### A target mean nearest-neighbour distance among crystals of space group P4/mmm

This brief searches 13 crystals of space group P4/mmm for a mean nearest-neighbour distance of 3.131 Å within 0.040 Å. Candidates are calculated one by one with MACE-MPA-0 in MACE 0.3.16. The table gives the known mean atomic mass for every candidate.

\begin{tabular}{lr}
\hline
candidate & mean atomic mass (u) \\
\hline
Mg2Cd2SO3 & 44 \\
La2Ti2SO5 & 49 \\
ZrNiSi2 & 52 \\
CaHfAl2O6 & 37 \\
La2TiFeO6 & 48 \\
MnCdTe2 & 106 \\
LuTaGe2O6 & 60 \\
ZnGa2GeO6 & 37 \\
NiTc & 78 \\
GeSnTe2 & 112 \\
NaLaBiI & 124 \\
MnAlNi6 & 54 \\
Al2Cu & 39 \\
\hline
\end{tabular}

In crystals of space group P4/mmm, as earlier results show, a larger mean nearest-neighbour distance mostly accompanies a higher mean atomic mass. The search uses this as a guide.

1. The search starts with CaHfAl2O6, which gives 1.981 Å.
2. Below target. Next is NaLaBiI, whose mean atomic mass is higher, at 124 u. It returns 3.281 Å.
3. Drawing a straight line through the last two points gives a mean atomic mass of roughly 114 u. Nearest among the rest is GeSnTe2 (112 u), yielding 3.104 Å.

This crystal is the one sought, and the search ends.